The band gap of SiGePb2C4 (P3m1) is to reach 1.04 eV, within 0.03 eV, by a suitable choice of pressure. Calculations with GLLB-SC in GPAW find it. Structures: relaxed with PBE before the calculations reported here. The available settings are limited to 0, 5, 10 and 15 GPa.

Start at 10 GPa: the result is 0.91 eV.

This is too low, and one run cannot show which way to go, so a second run is made at 15 GPa. It gives 1.06 eV.

This lies within the tolerance, so the search ends after two runs.

Exactly 1.04 eV would lie at about 14.33 GPa, by interpolation between the runs.